# Finding the shear strain between [001] and [110] that gives MgTe (zinc blende) a chosen band gap

Goal: a band gap of 2.27 eV for MgTe (zinc blende), within 0.01 eV, by choosing the shear strain between [001] and [110]. Method: PBEsol, run in SIESTA 5.4.2. Only the settings 0, +2.25, +4.5 and +6.75 % are open to us.

The search starts at 0 %, which gives 2.44 eV.

The first run used an extreme setting. Its value is too high. Only settings on one side remain. The next run uses +2.25 %. It gives 2.36 eV.

Draw a straight line through the last two results. It meets the target near +4.8 %. We run the nearest setting, +4.5 %, and get 2.27 eV.

This falls within the tolerance. No further runs are needed.